The question here is at which share of Ni replaced by Co the Sommerfeld coefficient of NiPt4 (I4/m) reaches 12.8 mJ/(K²·mol of atoms), within 0.4 mJ/(K²·mol of atoms). Calculations with PBEsol+DMFT in w2dynamics 1.1.5 on the bands of Quantum ESPRESSO 7.5 answer it. Before these calculations, the structures were relaxed with r2SCAN, which is a different method from the one used for the values here. The DMFT results are for the paramagnetic state at 600 K. One thing to be aware of is that the setting cannot be varied freely. Runs are possible at 0, 33.3, 66.7 and 100 % and at no other values.

Starting at 0 %, the value is 5.3 mJ/(K²·mol of atoms). Starting at an extreme setting has a useful consequence here: the value was too low, so every remaining candidate lies on the same side. The next run used 66.7 % and returned 10.0 mJ/(K²·mol of atoms).

Still not there, although the change went the right way. The next setting is 100 %, further on, and it gives 12.8 mJ/(K²·mol of atoms). Since this is within the tolerance, the search is finished, with three runs in total.